### Selecting a crystal by electron affinity among films with (010) faces

Here, 9 films with (010) faces are candidates, and the task is to find one whose electron affinity is 1.98 eV, within 0.09 eV. Electron affinity is calculated for each in turn with LAK in VASP 6.6.1. r2SCAN was used beforehand to relax the crystal structures.

Earlier calculations give the band gap for each candidate, as listed below.

| candidate | crystal structure | film | band gap (eV) |
|---|---|---|---|
| SiGeO4(010) | Pc | 21.2 Å | 3.5 |
| AlAgO2(010) | Pna2_1 | 10.3 Å | 1.2 |
| TiGeO4(010) | Cmmm | 9.8 Å | 1.3 |
| Cd2Pb3Se5(010) | C2/m | 12.0 Å | 1.5 |
| PbF2(010) | Pnma | 3.9 Å | 5.2 |
| PbSO3(010) | P2_1/m | 5.4 Å | 3.7 |
| Ge6TeSe5(010) | Cm | 17.8 Å | 0.8 |
| InAlN2(010) | Pna2_1 | 10.0 Å | 1.7 |
| Al2GaInN4(010) | Cm | 8.1 Å | 1.9 |

Among films with (010) faces, a larger band gap has mostly gone with a smaller electron affinity in earlier results. The search uses this as a guide.

Cd2Pb3Se5(010) is the first candidate. Its electron affinity is 3.33 eV. Too high. Next comes SiGeO4(010), whose band gap is larger at 3.5 eV, and it gives 4.87 eV. Contrary to the rule of thumb, the value for SiGeO4(010) is further from the target, so more than band gap matters. The search proceeds. PbF2(010) follows, as its band gap of 5.2 eV is larger and the last result was too high. The result is 1.94 eV. After three runs, the search ends with PbF2(010), whose result of 1.94 eV meets the target of 1.98 eV.